Which of 15 films with (100) faces has an ionisation energy of 6.101 eV, within 0.090 eV? We calculate the ionisation energy one candidate at a time with PBEsol in Quantum ESPRESSO. Here is the band gap of each candidate, taken from earlier calculations.

| candidate | crystal structure | film | band gap (eV) |
|---|---|---|---|
| Ga5As2P3(100) | C2 | 8.7 Å | 0.9 |
| MgZnHgTe3(100) | Imm2 | 8.9 Å | 1.3 |
| AlIn2Cu3O6(100) | C2/m | 7.0 Å | 0.2 |
| Cd3Te2Se(100) | I-4m2 | 9.0 Å | 1.3 |
| Si3Ge2Sn(100) | Imm2 | 4.0 Å, H-capped | 1.5 |
| Li2GeO3(100) | Cmc2_1 | 4.8 Å | 3.7 |
| Sr2LiReO6(100) | I4/m | 5.5 Å | 1.2 |
| HfO2(100) | I4_1/amd | 4.0 Å | 4.3 |
| B3Sb2As(100) | Imm2 | 3.6 Å | 0.8 |
| PbBrF(100) | P4/nmm | 10.4 Å | 2.8 |
| Sr2MgWO6(100) | I4/m | 11.1 Å | 1.9 |
| Cd3Hg2Se5(100) | I-4m2 | 8.7 Å | 0.9 |
| Al2O3(100) | C2/m | 5.7 Å | 4.3 |
| Sc2AlIn2N5(100) | – | 9 Å, Al at the surface | 0.2 |
| MgSiO3(100) | C2/m | 15.5 Å | 3.3 |

Among films with (100) faces, band gap and ionisation energy mostly rise together: a larger band gap tends to mean a higher ionisation energy. This guides our choice.

We start with B3Sb2As(100), which gives 5.035 eV. The value is below the target. We move to a larger band gap and try PbBrF(100) (2.8 eV), which gives 6.105 eV. PbBrF(100) reaches 6.105 eV and meets the target. In all, two runs were needed.